# Hunting for a particular minimum direct gap among crystals of space group Cc

Calculations with LDA in VASP 6.6.1, made one candidate at a time, are used to find which of 12 crystals of space group Cc reaches a minimum direct gap of 0.560 eV, within 0.100 eV.

What we do know beforehand is the mean atomic mass of every candidate, as follows.

\begin{tabular}{lr}
\hline
candidate & mean atomic mass (u) \\
\hline
BeCd2Se3 & 78.5 \\
TiSiN2O & 24.0 \\
TiSnO4 & 38.4 \\
Al2Te3 & 87.4 \\
Ag2GeS3 & 64.1 \\
BaSeS & 82.8 \\
Li2SO3 & 15.7 \\
SiGeN2O & 28.9 \\
ZnCd2Se3 & 87.9 \\
Ga2O3 & 37.5 \\
Cu2GeS3 & 49.3 \\
Li2SeO3 & 23.5 \\
\hline
\end{tabular}

Earlier results for crystals of space group Cc show that those with a higher mean atomic mass mostly have a smaller minimum direct gap, which helps to guide the choice.

The first candidate is SiGeN2O, with a minimum direct gap of 3.961 eV.

Too high, so we turn to a higher mean atomic mass, choosing Al2Te3 (87.4 u), which gives 1.297 eV.

That is too high, so the next candidate should have a higher mean atomic mass: ZnCd2Se3, with 87.9 u. It gives 0.629 eV.

With that result, the search has found its crystal, after three runs.